This section shows how to search a set of 11 sulfur-doped crystals for a maximum gap near the Fermi level of 0.57 eV, within 0.03 eV. The maximum gap near the Fermi level of each candidate is calculated in turn with PBE+D3(BJ) in GPAW.

The following table gives the distance to the site's neighbours for every candidate. These values were obtained in earlier calculations.

| candidate | crystal structure | defect | mean distance to neighbours (Å) |
|---|---|---|---|
| SnSe2 | CdI2 type | S-doped, cell of 27 atoms | 2.6137 |
| HfSnSe4 | P-3m1 | S-doped, cell of 24 atoms | 2.5549 |
| WSe2 | P6_3/mmc | S-doped, cell of 24 atoms | 2.4116 |
| Al2AsP | P-4m2 | S-doped, cell of 32 atoms | 2.4294 |
| WMo2Se6 | Cm | S-doped, cell of 27 atoms | 2.4084 |
| As4P3Cl3 | Pc | S-doped, cell of 40 atoms | 2.5232 |
| SiPBr | Ima2 | S-doped, cell of 30 atoms | 2.1650 |
| Ga2In2TeSe3 | P3m1 | S-doped, cell of 32 atoms | 2.5444 |
| Al2Se2BrCl | Pmm2 | S-doped, −1.2% biaxial strain in the (001) plane, cell of 24 atoms | 2.2308 |
| Ga4Te3Se | P3m1 | S-doped, cell of 32 atoms | 2.4499 |
| Ga4TeSe3 | P3m1 | S-doped, cell of 32 atoms | 2.4074 |

Within sulfur-doped crystals, earlier results show that the maximum gap near the Fermi level is mostly smaller when the distance to the site's neighbours is larger. This observation guides the choice that follows.

For the first run we choose S-doped As4P3Cl3, and obtain 0.43 eV. This is too low, so we next choose a crystal with a smaller distance to the site's neighbours: S-doped Ga4Te3Se, whose distance to the site's neighbours is 2.4499 Å. It gives 0.27 eV. Here the rule of thumb fails: the result for S-doped Ga4Te3Se is further from the target. The distance to the site's neighbours is a useful guide, but not a complete one. Since the value is too low, the next candidate should have a smaller distance to the site's neighbours. We take S-doped Ga4TeSe3 (2.4074 Å) and find 0.55 eV. This crystal meets the target within the tolerance, which concludes the search.